## Finding the biaxial strain in the (10-10) plane at which BaTiSi3O9 (P-6c2) reaches a set strain normal to the plane

At which biaxial strain in the (10-10) plane does the strain normal to the plane of BaTiSi3O9 (P-6c2) reach −0.427 %, within 0.080 %? We answer this with PET-OMat-S calculations in UPET. We can only run the calculations at -1, -0.5, +0.5 and +1 %.

At −0.5 %, the first result is 0.384 %. Because a crystal that is stretched in a plane usually gets thinner across it and the current value is too high, the next setting to try is +1 %. This yields −0.766 %.

A straight line through the last two runs reaches the target at about +0.56 %. The nearest available setting is +0.5 %, which gives −0.391 %. The value lies within the tolerance of the target, so no further runs are needed.